Out of 13 crystals of four elements, the goal is one with a minimum direct gap of 1.5 eV, within 0.1 eV. Candidates are calculated one after another with RPBE in Quantum ESPRESSO 7.5. Previous calculations have already provided the volume per atom of all candidates, as shown here:

| candidate | structure | volume per atom (Å³) |
|---|---|---|
| ZnCd2SeS2 | P3m1 | 26.224 |
| HfTiPb2O6 | P4/mmm | 13.814 |
| ZrTiPb2O6 | P4/mmm | 13.929 |
| Li2TaSbO6 | P4/m | 11.730 |
| AlGaInN3 | P3m1 | 12.955 |
| BeCd2SeS2 | P3m1 | 23.929 |
| Li2TaNbO6 | P4/m | 11.751 |
| TiSnPb2O6 | P4/mmm | 13.581 |
| Al2GaInN4 | P-42m | 12.326 |
| Al2InBN4 | P-42m | 10.579 |
| CdPbTeSe | R3m | 30.360 |
| YAl2InN4 | P-42m | 13.857 |
| MgCd2SeS2 | P3m1 | 27.313 |

Looking at earlier results for crystals of four elements, the ones with a larger volume per atom mostly show a smaller minimum direct gap, so the volume per atom serves as a guide in the choice.

For Al2GaInN4, the first one tried, the minimum direct gap is 1.7 eV. That is too high, so the next candidate should have a larger volume per atom: ZrTiPb2O6, with 13.929 Å³. It gives 1.8 eV. That goes against the rule of thumb: ZrTiPb2O6 is further from the target, so the volume per atom alone doesn't decide it. We are above the target, so I chose BeCd2SeS2, which has a larger volume per atom (23.929 Å³). The calculation gives 1.5 eV. So this crystal is the one, found after three runs.